We want the strain along [010] under uniaxial stress at which the effective hole mass of HfSnO4 (Cmmm) comes to 1.646 mₑ, give or take 0.009 mₑ. Calculations with rSCAN in VASP 6.6.1 should tell us. Structural relaxation was done separately and earlier, with PBEsol. The settings available for runs are -2, -1, 0, +1 and +2 %, and only those.

The first run, at 0 %, gives 1.694 mₑ.

Since the result is too high and a single run gives no direction, we add a run at -2 %, which gives 1.628 mₑ.

A straight line through the last two runs reaches the target at about -1.5 %. The nearest available setting is -1 %, which gives 1.673 mₑ.

This one does not converge on a setting. The target, 1.646 mₑ, lies between what -2 % and -1 % give, and both are outside the tolerance. -2 % comes closest with 1.628 mₑ. Linear interpolation suggests about -1.6 % would hit it.